### Matching a target maximum zone-centre phonon frequency without LO shift within a set of crystals that contain arsenic

In this protocol the maximum zone-centre phonon frequency without LO shift of 10 crystals that contain arsenic is calculated one crystal after the other with PET-OMat-S in UPET 0.3.1 until one of them reaches 837.8 cm⁻¹ within 7.0 cm⁻¹. For each candidate, the mean nearest-neighbour distance is already known from previous calculations, as the table shows.

```
candidate	structure	mean nearest-neighbour distance (Å)
Cs3SbAsCl9	P3m1	2.80
ScAlAsP	Pmn2_1	2.45
Al5As4P	R3m	2.45
Y4CdAs4S	R3m	2.72
Al3Sb2As	P3m1	2.60
ScVAs2	R-3m	2.59
Al3In2As3N8	Pm	1.95
AlSb2As3	P3m1	2.61
KTiAsCl2	P-6m2	2.61
Li2FeCoAs2	P-4m2	2.46
```

The choice of candidate follows a trend seen in earlier results for crystals that contain arsenic: where the mean nearest-neighbour distance is larger, the maximum zone-centre phonon frequency without LO shift is mostly lower. The calculation for AlSb2As3, the first candidate, yields 374.8 cm⁻¹. The result is below the target, so we continue with Al3In2As3N8, a candidate with a smaller mean nearest-neighbour distance (1.95 Å), and obtain 833.6 cm⁻¹. With this value inside the tolerance, the crystal sought has been found, and the search ends after two runs.